Question: at which biaxial strain in the (100) plane does the volume per atom of WMoO6 (I4/mmm) reach 13.97 Å³, within 0.03 Å³? The answer is obtained from PBEsol calculations in Quantum ESPRESSO 7.5. Calculations are available only at -1.5, -0.75, 0, +0.75 and +1.5 %.

An initial calculation at 0 % gives 13.71 Å³.
The result is too low. The next setting, +1.5 %, was taken on the side indicated by the fact that stretching a crystal usually gives it more volume. It gave 13.96 Å³.
This meets the target within the tolerance. No further runs were made.